Which of the crystals that contain germanium has the wanted effective electron mass: work so far

This search covers 10 crystals that contain germanium. The aim is an effective electron mass of 0.202 mₑ, with a tolerance of 0.020 mₑ, and the effective electron mass is computed with PBEsol in GPAW for one candidate at a time.

For each candidate, the band gap is known from previous calculations, as listed below.

```
candidate         structure  band gap (eV)
Ga2GeSe               I-42d            0.3
Cd4SiGe3As4P4            P1            0.5
NbRhGe         half-Heusler            0.6
ZrTiGe2O6             Fm-3m            1.7
Hf3GeO8                C2/m            2.4
Ge3C5                    Cm            0.9
Sr3GeSe                P3m1            0.4
SiGe2SnO8              Cmmm            1.8
Mg2TiGeO6                R3            3.3
Ba3GeSe4             P4/mmm            1.2
```

A useful guide comes from earlier results for crystals that contain germanium: where the band gap is larger, the effective electron mass is mostly larger as well.

1. For the first candidate, Mg2TiGeO6, the result is 1.353 mₑ.
2. Too high. We therefore moved to a smaller band gap and took Sr3GeSe, with 0.4 eV. It yields 0.169 mₑ.
3. From a linear estimate through the last two points, the target corresponds to a band gap near 0.5 eV. The closest candidate left is Cd4SiGe3As4P4, at 0.5 eV, which yields 0.047 mₑ.
4. Against the rule of thumb, Cd4SiGe3As4P4 takes us further from the target. Clearly the band gap is not the only factor. Since the value is too low, we picked Ge3C5, which has a larger band gap of 0.9 eV. The result is 0.446 mₑ.
5. A linear estimate from the two most recent results gives a band gap of about 0.7 eV. The nearest remaining crystal is NbRhGe, with 0.6 eV, and it gives 0.195 mₑ.

This time the result is within the tolerance: NbRhGe has 0.195 mₑ, found after five runs.